**Finding a crystal with the wanted formation energy among crystals of space group P4/mmm**

The question was which of 11 crystals of space group P4/mmm had a formation energy of −2.51 eV/atom, within 0.10 eV/atom. I calculated the formation energy for one candidate at a time with r2SCAN in VASP.

The table below lists the mean nearest-neighbour distance of each candidate, taken from earlier calculations.

```
candidate,mean nearest-neighbour distance (Å)
Al5Ni4Pt,2.499
RbWAs2F,2.542
Al3Co2Ir,2.485
NiW,2.638
TiNbCo6,2.512
Ba3Hf2TiO9,2.200
Zr2Hf2O,2.434
MnAlCo2,2.443
TiTaAl5W,2.765
TaNb2AlW4,2.775
Sn4Se3S,2.952
```

Earlier results for crystals of space group P4/mmm showed that those with a larger mean nearest-neighbour distance mostly had a higher formation energy, so I used that to guide the choice. The first candidate was Al5Ni4Pt, and its formation energy came out as −0.75 eV/atom. Too high, so I moved to a smaller mean nearest-neighbour distance and tried Zr2Hf2O, whose mean nearest-neighbour distance is 2.434 Å. The result was −1.18 eV/atom. A straight line through the last two results put the target at a mean nearest-neighbour distance of about 2.233 Å. Of the crystals left, Ba3Hf2TiO9 came nearest (2.200 Å), and it gave −3.64 eV/atom. No untried candidate had a mean nearest-neighbour distance between 2.200 Å and 2.434 Å, which is where the results and the search rule placed the crystal we were after. I closed the search at that point. The closest value came from Ba3Hf2TiO9, at −3.64 eV/atom.